We determine the strain along [010] under uniaxial stress at which the uniaxial stress of ZrNb2MoN4 (P2/m) reaches -3.138 GPa within 0.600 GPa, using MACE-MPA-0 calculations in MACE. Runs are available at -1.6, -0.8, +0.8 and +1.6 % and at no intermediate values.

The first run, at +0.8 %, gives 2.772 GPa.

At this stage the result is too high. It is known that more stretching needs more tensile stress. The search therefore moves to -0.8 %, which yields -3.138 GPa. This lies within the tolerance of the target, so the search ends after two runs.